The strain normal to the plane of Sr2TiSnO6 (Fm-3m) as a function of biaxial strain in the (001) plane

The goal is a strain normal to the plane of -0.6 % for Sr2TiSnO6 (Fm-3m), with a tolerance of 0.1 %. We vary the biaxial strain in the (001) plane and calculate each case with PET-MAD-S 1.6 in UPET 0.3.1. The available settings are limited to -2, -1, +1 and +2 %. Other settings cannot be computed.

Our first run is at -1 %. It yields 0.6 %. Here the result is too high. Since a crystal that is stretched in a plane usually gets thinner across it, we can tell where to look rather than guess. The next run uses +2 %, and it yields -1.1 %. A straight line through the last two runs reaches the target at about +1.1 %. The nearest available setting is +1 %, which gives -0.6 %. This meets the target of -0.6 % within the tolerance. The search took three runs.